To find the biaxial strain in the (0001) plane that brings the band gap of MgCdSn2O6 (R3) to 1.59 eV (within 0.02 eV), I ran a series of PBEsol calculations in VASP. Runs are only possible at -2, -1, 0, +1 and +2 %, so I'll stick to those.

I started at -2 % and got 1.87 eV. With the first run placed at one end of the range of settings and its result too high, all remaining candidates lie on a single side. Among them, -1 % comes next, and it gives 1.80 eV. Fitting a straight line to the last two points puts the target near +2.0 %, so I ran the closest available setting, +2 %, and got 1.46 eV. Linearly, the last two runs point to about +0.9 %. I used +1 %, the nearest available setting, which comes out at 1.59 eV. That meets the target within the tolerance, after four runs.

Here are all the runs I just described, in the order I made them:

```
strain (%)  band gap (eV)
-2                   1.87
-1                   1.80
2                    1.46
1                    1.59
```